Finding the share of Si replaced by Ge that gives SiO2 (P1) a chosen formation energy

The task is to find the share of Si replaced by Ge at which SiO2 (P1) has a formation energy of -2.62 eV/atom, give or take 0.06 eV/atom. We use PBEsol in GPAW and try one setting after another. Only 0, 25, 50, 75 and 100 % are available as settings for the runs, and any answer must be chosen from among them.

At 100 %, the starting point of the search, the result is -1.59 eV/atom. Since the first run sat at the edge of the available settings and its value was too high, all remaining candidates lie on one side. Of these, 50 % comes next, and it gives -2.15 eV/atom. A linear estimate from the last two runs points to roughly 8 %. The nearest setting we can use is 0 %, which gives -2.74 eV/atom. The target now lies between the results at 0 % and 50 %, so the next run is at 25 %, which lies between them. It gives -2.45 eV/atom. Since 0 % and 25 % are neighbours and the target -2.62 eV/atom lies between their results, there is nothing left to try, and neither result is close enough. The best we can offer is 0 %, with -2.74 eV/atom. A straight line through the two results reaches the target at roughly 10 %.